The aim was to find which of 9 crystals with the rock-salt structure has an electronic permittivity of 3.509, within 0.100. Candidates were calculated one after another using r2SCAN+D4 in the unnamed plane-wave code.

The table below lists the band gap of each candidate, taken from earlier calculations.

| candidate | band gap (eV) |
|---|---|
| RbCl | 5.59 |
| CaO | 4.20 |
| SrO | 3.80 |
| AgCl | 1.48 |
| MgSe | 2.50 |
| CsCl | 5.52 |
| KCl | 5.87 |
| NaF | 7.31 |
| LiF | 10.40 |

In earlier results for crystals with the rock-salt structure, crystals whose band gap is larger mostly have a lower electronic permittivity. We rely on this trend when selecting candidates.

NaF was calculated first and gave an electronic permittivity of 1.818. To raise the result, the next candidate needed a smaller band gap. SrO, with 3.80 eV, gave 3.519. It is therefore the crystal that was looked for. The search required two runs.